**Selection of crystals that contain hafnium by formation energy**

Among 12 crystals that contain hafnium, a crystal with a formation energy of −1.46 eV/atom within 0.10 eV/atom is sought. The formation energy is obtained for one candidate after another from PBE calculations in VASP. The table below lists the mean nearest-neighbour distance of each candidate, as known from earlier calculations.

| candidate | structure | mean nearest-neighbour distance (Å) |
|---|---|---|
| BaSrHfNbO6 | F-43m | 2.2204 |
| HfTi2Si3C6 | P31m | 1.9356 |
| Hf2TiSiO8 | I-4m2 | 1.7919 |
| Zr2HfS6 | P-3m1 | 2.6950 |
| HfZnSb | half-Heusler | 2.8869 |
| Hf2CoP | P2_1/m | 2.4693 |
| BaSrHfSnO6 | P4_2/m | 2.2158 |
| Sr2HfTiO6 | P4/mcc | 2.1289 |
| ZrHfTi2O8 | Cmm2 | 1.9868 |
| Zr4HfC2N3 | Cm | 2.2930 |
| ZrHfNbN3 | I4mm | 2.2159 |
| HfTi3Al2C2 | P3m1 | 2.3313 |

For crystals that contain hafnium, earlier results indicate that the formation energy is mostly higher where the mean nearest-neighbour distance is larger. This trend is used to select the next candidate.

The search begins with HfZnSb. Its formation energy is calculated as 0.37 eV/atom.

To lower the result, the next crystal has a smaller mean nearest-neighbour distance: Hf2CoP, at 2.4693 Å. Its calculation gives −0.94 eV/atom.

Drawing a straight line through the two most recent results gives a mean nearest-neighbour distance of roughly 2.3035 Å. Among those left, Zr4HfC2N3 (2.2930 Å) is nearest and yields −1.48 eV/atom.

This is the crystal in question, and no further candidates are examined.